Suppose we need a crystal with a transverse speed of sound of 2.37 km/s, within 0.06 km/s, from a set of 16 crystals of space group Pm that contain phosphorus. Calculations with r2SCAN in the unnamed plane-wave code are done for one candidate after another. Earlier calculations give the mean nearest-neighbour distance for every candidate, as listed in the following table.

| candidate | mean nearest-neighbour distance (Å) |
|---|---|
| Al3In3SbAs2P3 | 2.484 |
| Ga3InAs2P2 | 2.404 |
| AlGaIn2P4 | 2.412 |
| Al2GaInP4 | 2.384 |
| Ga4SbAsP2 | 2.408 |
| GaInAsP | 2.442 |
| GaIn3P4 | 2.461 |
| In4As3P | 2.603 |
| Ga4Sb2AsP | 2.466 |
| Al3GaP4 | 2.367 |
| Al2In2As3P | 2.473 |
| GaIn3As2P2 | 2.498 |
| Al4SbAsP2 | 2.422 |
| Li6AsPO8 | 1.738 |
| Al4As3P | 2.417 |
| In2AsP | 2.585 |

Earlier results help here. Among crystals of space group Pm that contain phosphorus, those whose mean nearest-neighbour distance is larger mostly have a transverse speed of sound that is lower, and this guides the choice.

We begin with Ga4Sb2AsP, which gives 2.82 km/s.

The value lies above the target, so the next candidate should have a larger mean nearest-neighbour distance. We choose In4As3P (2.603 Å) and obtain 2.36 km/s.

That settles the search: this crystal is the one that was looked for.